The question here is which of the 14 films with (11-20) faces comes to an electron affinity of 2.706 eV, to within 0.080 eV. Calculations are done one candidate at a time, with HSE06@PBE in GPAW. The crystal structures had been relaxed beforehand with PBEsol, not with the method used for these calculations. The table below lists the band gap of each candidate, taken from earlier calculations.

```
candidate         crystal structure             film  band gap (eV)
AlB3N4(11-20)                  P3m1            4.0 Å          3.013
GeSiC2(11-20)                   R3m  6.3 Å, H-capped          3.498
B2CS(11-20)                     R3m            8.7 Å          1.448
LaAgO2(11-20)                  R-3m            7.6 Å          3.859
Mg2ZnS3(11-20)                P-3m1            3.6 Å          3.001
Cd2SeS(11-20)                   R3m            6.3 Å          2.454
MgSiN2(11-20)                  P3m1            6.2 Å          3.181
Zn3Te2Se(11-20)                P3m1            4.2 Å          3.265
AlGa2AsP2(11-20)               P3m1            3.9 Å          2.571
YNbSN2(11-20)                 P-6m2            5.5 Å          2.111
LiAlO2(11-20)                  R-3m            7.0 Å          4.914
ZnS(11-20)                 wurtzite            3.8 Å          4.313
KBiS2(11-20)                   R-3m           10.2 Å          1.837
HfSiC2(11-20)                P6_3mc            5.0 Å          0.916
```

Earlier work on films with (11-20) faces suggests that their band gaps and electron affinities mostly move in opposite directions, a larger band gap going with a smaller electron affinity. That guided the selection here.

First candidate: LaAgO2(11-20), 1.438 eV. The value is below the target, so KBiS2(11-20) is chosen for its smaller band gap of 1.837 eV. Its result is 2.951 eV. Draw a straight line through the last two results. It reaches the target near a band gap of 2.164 eV. The closest remaining candidate is YNbSN2(11-20) (2.111 eV), and it gives 3.869 eV. YNbSN2(11-20) did not follow the expected tendency and moved away from the target, so band gap is only a partial guide. Further candidates follow. With the result too high, the next choice is Zn3Te2Se(11-20), which has a larger band gap (3.265 eV). The calculation gives 2.775 eV. The search ends with this crystal, whose result is within the tolerance.